### Searching films that contain arsenic for a given electron affinity

Which of 13 films that contain arsenic has an electron affinity of 4.08 eV, within 0.04 eV? Candidates are calculated one by one with PBEsol+D3(BJ) in GPAW 26.7.0. Before these calculations, all structures had been relaxed with PBE.

For each candidate, earlier calculations have already given the band gap:

<table>
<tr><th>candidate</th><th>crystal structure</th><th>film</th><th>band gap (eV)</th></tr>
<tr><td>AlInAs2(11-20)</td><td>R3m</td><td>8.4 Å</td><td>1.20</td></tr>
<tr><td>HgGeAsN(11-20)</td><td>P3m1</td><td>7.7 Å</td><td>0.96</td></tr>
<tr><td>GaInSbAs(11-20)</td><td>R3m</td><td>4.4 Å</td><td>1.20</td></tr>
<tr><td>BAs(110)</td><td>zinc blende</td><td>20.4 Å</td><td>0.25</td></tr>
<tr><td>AlGa2As3(100)</td><td>Imm2</td><td>6.1 Å</td><td>0.33</td></tr>
<tr><td>Al3Ga2As3P2(100)</td><td>Imm2</td><td>8.0 Å</td><td>1.17</td></tr>
<tr><td>AlIn2As2P(010)</td><td>Cm</td><td>8.4 Å</td><td>1.30</td></tr>
<tr><td>LiCdAs(110)</td><td>half-Heusler</td><td>4.5 Å</td><td>0.98</td></tr>
<tr><td>Al2SbAs(11-20)</td><td>R3m</td><td>8.5 Å</td><td>0.89</td></tr>
<tr><td>Al2Ga3As3P2(100)</td><td>Imm2</td><td>4.0 Å</td><td>1.86</td></tr>
<tr><td>Ga3BiAs2(100)</td><td>I-4m2</td><td>4.2 Å</td><td>0.62</td></tr>
<tr><td>Al2InAs3(010)</td><td>Imm2</td><td>12.4 Å</td><td>0.84</td></tr>
<tr><td>Ga2InSb2As(11-20)</td><td>P3m1</td><td>8.8 Å</td><td>0.74</td></tr>
</table>

Among films that contain arsenic, those with a larger band gap mostly have a smaller electron affinity, according to earlier results. The choice follows that.

BAs(110) comes first, with an electron affinity of 4.85 eV. Too high. A crystal with a larger band gap comes next: LiCdAs(110), at 0.98 eV. It gives 3.37 eV. Linear estimate from the last two results: a band gap near 0.63 eV. Of the remaining candidates, Ga3BiAs2(100), at 0.62 eV, comes nearest. Result: 3.71 eV. To bring the value up, the next candidate has a smaller band gap: AlGa2As3(100) (0.33 eV). It returns 4.77 eV. The search ends without a match. Judging by the results so far and the rule behind the search, the wanted crystal should have a band gap between 0.33 eV and 0.62 eV. None of the untried candidates falls in that range. The closest result was that of Ga3BiAs2(100), at 3.71 eV.